Selecting from crystals of two elements by mean nearest-neighbour distance

We look for a crystal among 10 crystals of two elements with a mean nearest-neighbour distance of 2.748 Å, to within 0.030 Å. Each candidate is calculated separately, using PET-OMat-S in UPET 0.3.1. The following table gives the known mean atomic mass of each candidate.

```json
[
  {"candidate": "TaMo2", "structure": "CdI2 type", "mean atomic mass (u)": 124.3},
  {"candidate": "CoCu", "structure": "Fd-3m", "mean atomic mass (u)": 61.2},
  {"candidate": "LuSi2", "structure": "P6/mmm", "mean atomic mass (u)": 77.0},
  {"candidate": "MgTe", "structure": "rock salt", "mean atomic mass (u)": 76.0},
  {"candidate": "Cu3Sn", "structure": "Fm-3m", "mean atomic mass (u)": 77.3},
  {"candidate": "ZrH2", "structure": "fluorite", "mean atomic mass (u)": 31.1},
  {"candidate": "ZnCu", "structure": "CsCl type", "mean atomic mass (u)": 64.5},
  {"candidate": "CoMo3", "structure": "R-3m", "mean atomic mass (u)": 86.7},
  {"candidate": "SiO2", "structure": "P3_121", "mean atomic mass (u)": 20.0},
  {"candidate": "Zr2Si", "structure": "I4/mcm", "mean atomic mass (u)": 70.2}
]
```

Earlier results for crystals of two elements show that those with a higher mean atomic mass mostly have a larger mean nearest-neighbour distance. This guides which candidate to try next.

The search begins with MgTe, whose mean nearest-neighbour distance is 2.986 Å.

The target lies below this result, so the search continues with CoCu, which has a lower mean atomic mass of 61.2 u. It yields 2.519 Å.

From a straight line through the last two points, the target should lie near a mean atomic mass of 68.5 u. Among the remaining candidates, Zr2Si (70.2 u) is closest, and it yields 2.772 Å.

Since this matches 2.748 Å within the tolerance, the search ends with this crystal.